### Crystals of three elements: crystal with a given density

We seek, among 8 crystals of three elements, one whose density is 4.6 g/cm³ within 0.2 g/cm³, calculating the density of one candidate at a time with PBE in ABINIT 10.8.3. Known in advance, the mean atomic mass of every candidate:

```
candidate	mean atomic mass (u)
HfTa3C4 (P4/mmm)	96.2
MgCd2Te3 (P6_3mc)	105.3
InB2N3 (Cm)	29.7
AlGaBi2 (P4/mmm)	128.7
CsNbO3 (R3m)	54.8
MgZn3S4 (Amm2)	43.6
InAlN2 (R3m)	42.5
MgSc2Si2 (P4mm)	34.1
```

Earlier results for crystals of three elements show that those with a higher mean atomic mass mostly have a higher density. This guides the choice among the candidates.

Starting with HfTa3C4, the density comes out as 13.9 g/cm³.

The result exceeds the target. Next: InB2N3, whose mean atomic mass is lower (29.7 u). Result: 4.5 g/cm³.

4.5 g/cm³ for InB2N3 is within the tolerance. Search finished after two runs.